This section records a search among 12 crystals of space group P4/mmm for one with an elastic constant C33 of 178 GPa, with a tolerance of 7 GPa. Candidates are calculated one after another with PET-OMat-S using UPET.

Earlier calculations provide the mean nearest-neighbour distance of every candidate, as listed in the following table.

| candidate | mean nearest-neighbour distance (Å) |
|---|---|
| Hf2NiRu | 2.7742 |
| MgCuAsBr | 2.6227 |
| Mn5Co4Pt | 2.5046 |
| Sr2MnSnO6 | 2.1208 |
| InAuPd2 | 2.8635 |
| MnFePd2 | 2.6962 |
| CoPtSi4 | 2.3600 |
| Mg3CdTe3Se | 2.9615 |
| SrCaS2 | 2.9502 |
| Mn3FeNi4 | 2.5141 |
| TaCo7 | 2.4796 |
| Co2RhRu | 2.5761 |

In earlier results for crystals of space group P4/mmm, a lower elastic constant C33 was mostly found where the mean nearest-neighbour distance was larger. This relation, limited to crystals of space group P4/mmm, is used to select candidates.

For Mn3FeNi4, the first candidate, the elastic constant C33 comes out at 199 GPa. The value is too high. A crystal with a larger mean nearest-neighbour distance is taken next, Co2RhRu (2.5761 Å), and gives 282 GPa. The result for Co2RhRu moved away from the target, against the rule of thumb, so mean nearest-neighbour distance is not all that counts. The search continues. Since the result exceeds the target, Mg3CdTe3Se is chosen next for its larger mean nearest-neighbour distance of 2.9615 Å. Its value is 96 GPa. Joining the last two results by a straight line gives a mean nearest-neighbour distance of about 2.7916 Å for the target. Hf2NiRu, with 2.7742 Å, is the closest of those remaining and gives 215 GPa. A linear estimate based on the last two results puts the required mean nearest-neighbour distance at about 2.8324 Å. The nearest candidate left is InAuPd2, with 2.8635 Å, and the calculation gives 180 GPa. The search therefore ends here, after five runs, with this crystal as the answer.